A target effective hole mass among crystals of space group C2 that contain selenium

The target is an effective hole mass of 0.42 mₑ, with a tolerance of 0.03 mₑ, and the candidates are 10 crystals of space group C2 that contain selenium. Their effective hole mass is calculated one by one with PBEsol in VASP 6.6.1. Earlier calculations provide the minimum direct gap of each candidate, and the table below summarises them.

| candidate | minimum direct gap (eV) |
|---|---|
| NaCuH2Se2 | 2.15 |
| Ga3In5Se8 | 0.61 |
| Al2Cu2SeS3 | 1.51 |
| MgIn2Se2S2 | 1.48 |
| Zn2Cd2Te3Se | 0.76 |
| Al3InHg2Se8 | 1.23 |
| MgZn4CdSe6 | 1.23 |
| PtSn3Se2S6 | 0.81 |
| Cd6TeSe3S2 | 0.54 |
| ZnGa2Te2Se2 | 0.93 |

For crystals of space group C2 that contain selenium, it is known from earlier results that the minimum direct gap and the effective hole mass mostly rise together: those with a larger minimum direct gap tend to have a larger effective hole mass. This served as a guide in choosing. The first calculation is made for Al2Cu2SeS3 and gives 0.54 mₑ. As this is above the target, the next candidate is Al3InHg2Se8, whose minimum direct gap of 1.23 eV is smaller. Its calculation yields 0.30 mₑ. A linear estimate from the two most recent results places the target near a minimum direct gap of 1.37 eV. Among the crystals left, MgIn2Se2S2, with 1.48 eV, is closest and yields 0.38 mₑ. The search therefore ends here. Following the guiding rule and the values computed so far, a minimum direct gap between 1.48 eV and 1.51 eV would be expected for the crystal sought, although no untried candidate falls between these two values. The nearest result, against a target of 0.42 mₑ, was 0.38 mₑ for MgIn2Se2S2.